For Sr2SnO4 (I4/mmm), the biaxial strain in the (001) plane is sought at which the strain normal to the plane equals −0.7 % to within 0.1 %. The runs are done with CHGNet 0.3.0 in the chgnet package. Runs are available only at -2, -1, +1 and +2 %.

The run at −2 % comes first and gives 1.6 %. It is known that a crystal that is stretched in a plane usually gets thinner across it. The value so far being too high, −1 % was chosen next and gave 0.7 %. A linear estimate points to roughly +0.6 %, so the next run is at the nearest setting, +1 %. It gives −0.7 %. This lies within the tolerance of the target, so the search ends.